To find the strain along [100] under uniaxial stress at which PdPt3Si4 (Pm) has a transverse strain of 0.523 % (within 0.050 %), I ran a series of PBEsol calculations in the unnamed plane-wave code. No settings other than -1.5, -0.75, +0.75 and +1.5 % can be used for the runs.

At +1.5 %, the calculation gives -0.501 %. Because a crystal that is stretched in one direction usually shrinks across it, and the current value is too low, the appropriate next step is -0.75 %. The run there gives 0.251 %.

Linearly, the target would be reached at about -1.56 %. The nearest setting available is -1.5 %, and it yields 0.490 %. This meets the target within the tolerance. The search is complete after three runs.